The band gap of crystals that contain cadmium: a targeted search

The target is a band gap of 1.99 eV, within 0.10 eV, among 12 crystals that contain cadmium. The band gap is obtained for one candidate at a time from LAK calculations in VASP. The calculations were performed on structures relaxed beforehand with r2SCAN. The table below lists the candidates together with their mean atomic masses, which are already known.

\begin{tabular}{lrr}
\hline
candidate & structure & mean atomic mass (u) \\
\hline
Mg3CdO4 & Pm-3m & 31.17 \\
HfCd2SnO6 & C2/m & 61.80 \\
CdS & wurtzite & 72.23 \\
Hf4ZnCdO10 & Amm2 & 65.73 \\
CdPb3S4 & Pm-3m & 107.78 \\
ZnCd2HgS4 & P1 & 77.38 \\
Cd7Pd3 & Im-3m & 110.61 \\
Cd4HgTe5 & I-4 & 128.82 \\
CaCd2P2 & P-3m1 & 65.37 \\
CdHg6Te4Se3 & R3m & 147.38 \\
Cd4Te2SeS & Pm & 101.98 \\
Cd2Sn2TeSe2S & Pmm2 & 97.48 \\
\hline
\end{tabular}

The choice is guided by earlier results for crystals that contain cadmium, in which those with a higher mean atomic mass mostly have a smaller band gap.

The first candidate is Cd2Sn2TeSe2S, whose band gap comes out as 0.00 eV.

As the value falls short of the target, the next candidate is chosen with a lower mean atomic mass. This is Mg3CdO4 (31.17 u), which yields 2.13 eV.

The result lies above the target. Moving to a higher mean atomic mass, the next candidate is HfCd2SnO6, at 61.80 u, and it gives 2.66 eV.

The result for HfCd2SnO6 does not follow the rule of thumb, as it moved away from the target. The mean atomic mass is therefore not all that matters, and the search is continued. With the value too high, ZnCd2HgS4 is chosen next for its higher mean atomic mass of 77.38 u. Its result is 1.51 eV.

A straight line through the last two results puts the target at a mean atomic mass of about 70.88 u. CdS comes nearest among those left, at 72.23 u. It gives 1.96 eV.

The search is complete, since this crystal meets the target, 1.99 eV.